Crystals that contain aluminium: search for a given band gap

Among 10 crystals that contain aluminium, we looked for a band gap of 1.415 eV to within 0.040 eV, calculating one candidate at a time with PBE+D3(BJ) in GPAW. The structures used here had been relaxed beforehand with PBEsol.

The candidates and their already known mean atomic masses were as follows.

| candidate | mean atomic mass (u) |
|---|---|
| Al5GaSb6 (P3m1) | 77.93 |
| InAlSb2 (P-4m2) | 96.33 |
| Al2GaIn2As5 (C2) | 72.79 |
| AlGa2As2P (P3m1) | 57.87 |
| AlGa2In2As5 (P1) | 77.07 |
| AlGa2Sb2P (I-4m2) | 73.49 |
| AlInBi2 (Amm2) | 139.94 |
| AlH3 (R-3c) | 7.50 |
| Al5GaAs6 (Pm) | 54.51 |
| Al2SbAs (Pmn2_1) | 62.66 |

The choice followed earlier results for crystals that contain aluminium, in which a higher mean atomic mass was mostly accompanied by a smaller band gap.

For Al2SbAs, the first candidate, the result was 0.865 eV. This was too low, so a crystal with a lower mean atomic mass came next: Al5GaAs6, whose mean atomic mass is 54.51 u. It gave 1.441 eV. This was the crystal we were looking for, so the search ended after two runs.